The aim is to identify which of 10 crystals of space group R3 has a minimum direct gap of 1.231 eV, to within 0.100 eV. The minimum direct gap is calculated with PBEsol in GPAW, one candidate at a time. For all candidates, the mean atomic mass is known in advance and is given below.

| candidate | mean atomic mass (u) |
|---|---|
| Sc3AlO6 | 25.8 |
| CsZnAs3O6 | 47.2 |
| AlBi3O6 | 75.0 |
| AlIn2N3 | 49.8 |
| In2CdGeO6 | 51.1 |
| CaTiSb2S6 | 52.4 |
| SiGeSn2O6 | 43.4 |
| HfFe2PbO6 | 59.3 |
| Li2NbBiO6 | 41.2 |
| Os4Si3Ge | 114.7 |

Earlier results for crystals of space group R3 show that those with a higher mean atomic mass mostly have a smaller minimum direct gap. This tendency guides the choice of candidates here.

The calculation for CaTiSb2S6, taken first, gives 0.741 eV.

To raise the result, a candidate with a lower mean atomic mass is selected, namely Li2NbBiO6 (41.2 u). It yields 1.592 eV.

Drawing a straight line through the two most recent results, the target corresponds to a mean atomic mass of roughly 46.0 u. Among the candidates left, CsZnAs3O6, with 47.2 u, lies closest, and its calculation gives 2.965 eV.

This departs from the rule of thumb: the result for CsZnAs3O6 lies further from the target, so factors other than the mean atomic mass must also play a part. Since the result exceeds the target, the next candidate is chosen with a higher mean atomic mass. This is In2CdGeO6, with a mean atomic mass of 51.1 u, and its calculation yields 1.177 eV.

This crystal is therefore the one that was sought, and the search ends after four runs.